We want to find the strain along [010] under uniaxial stress at which Ni2Pt2Si3Ge (Pm) has a volume per atom of 14.306 Å³, to within 0.005 Å³, using PBE in the unnamed code. The calculations can only be carried out at -1.6, -0.8, 0, +0.8 and +1.6 %, so the answer has to come from among these settings.

The first run, at −0.8 %, gives 14.257 Å³.

Our current value is too low. Physics points the way here: stretching a crystal usually gives it more volume. Following that, we moved to 0 % and obtained 14.283 Å³.

The linear estimate from the last two runs is about +0.71 %. The closest setting we can use is +0.8 %, which yields 14.308 Å³.

With that, the result sits within the tolerance of the target, and the search closes after three runs.

Below, each run mentioned in the text appears once, in the same order as it was made.

| strain (%) | volume per atom (Å³) |
|---|---|
| −0.8 | 14.257 |
| 0 | 14.283 |
| 0.8 | 14.308 |